**The effective electron mass of crystals of space group Cm: a search for a target value**

Which crystal should we pick? The candidates are 14 crystals of space group Cm. The goal is an effective electron mass of 0.812 mₑ, within 0.030 mₑ. We compute the effective electron mass of each candidate separately, with mBJ in VASP. All structures had already been relaxed with PBEsol. The calculations here used those structures. The table below lists the band gap for each candidate. These values come from earlier calculations.

<table>
<tr><th>candidate</th><th>band gap (eV)</th></tr>
<tr><td>AlIn2As3</td><td>1.226</td></tr>
<tr><td>AlGa3In2Sb6</td><td>0.626</td></tr>
<tr><td>AlInO3</td><td>3.859</td></tr>
<tr><td>AlIn2N3</td><td>1.600</td></tr>
<tr><td>Al3InN4</td><td>3.201</td></tr>
<tr><td>MgGeO3</td><td>1.569</td></tr>
<tr><td>BaZr2PbO6</td><td>4.356</td></tr>
<tr><td>Al7InN8</td><td>3.549</td></tr>
<tr><td>K4AgAuSbAs</td><td>1.831</td></tr>
<tr><td>Cd3Hg3SeS5</td><td>1.194</td></tr>
<tr><td>Sc2AlBiO6</td><td>2.566</td></tr>
<tr><td>Mg2CdHgTe4</td><td>1.776</td></tr>
<tr><td>AlIn2P3</td><td>2.251</td></tr>
<tr><td>AlIn2Sb3</td><td>0.907</td></tr>
</table>

For crystals of space group Cm, past results show a trend. When the band gap is larger, the effective electron mass is mostly larger as well. We let this guide the search.

1. We start with AlIn2N3. The result is 0.196 mₑ.
2. To bring the value up, the next candidate has a larger band gap: AlInO3 (3.859 eV). The result is 0.378 mₑ.
3. With the result below the target, the search moved to BaZr2PbO6, whose band gap is larger at 4.356 eV, and obtained 0.813 mₑ.

That is our crystal. In total we made three runs.